Selecting a crystal from crystals that contain tellurium by its band gap

We search 11 crystals that contain tellurium for a crystal with a band gap of 2.0 eV, accepting deviations up to 0.1 eV. Each candidate is calculated separately with HSE06@PBE in GPAW. The structures used here were not relaxed in the present calculations but had previously been relaxed with PBE. To guide the search, we use the mean atomic mass, which is known for each candidate and is shown below.

```
candidate     structure  mean atomic mass (u)
Zn8Te3Se2S3          Pm                  72.5
Ga2Te5             I4/m                 111.1
MgTe           wurtzite                  76.0
MgZnCd2Te4           Cm                 103.1
ZnCd3Te4             Cm                 114.1
KLuTeSe            Pmm2                 105.2
KLiTe2H2             Pm                  50.5
Pb6Te5Se           C2/m                 163.3
Mg2Zn2TeSeS2         P1                  56.3
SnPTe3           P2_1/c                 106.5
MgTe             P6_422                  76.0
```

The choice of candidate follows a trend seen in earlier results for crystals that contain tellurium: where the mean atomic mass is higher, the band gap is mostly smaller.

1. The calculation for SnPTe3, the first candidate, yields 1.0 eV.
2. The result is below the target, so we continue with Mg2Zn2TeSeS2, a candidate with a lower mean atomic mass (56.3 u), and obtain 2.3 eV.
3. The straight line through the last two results hits the target near 67.9 u in mean atomic mass. Of the crystals left, Zn8Te3Se2S3 is nearest, with 72.5 u. It comes out at 1.7 eV.

In total, three runs were carried out, and the search ends without locating the wanted crystal. From the trend in the results and the guiding rule, its mean atomic mass ought to lie between 56.3 u and 72.5 u, but the remaining candidates all fall outside this window. The nearest value found belongs to Mg2Zn2TeSeS2 and amounts to 2.3 eV.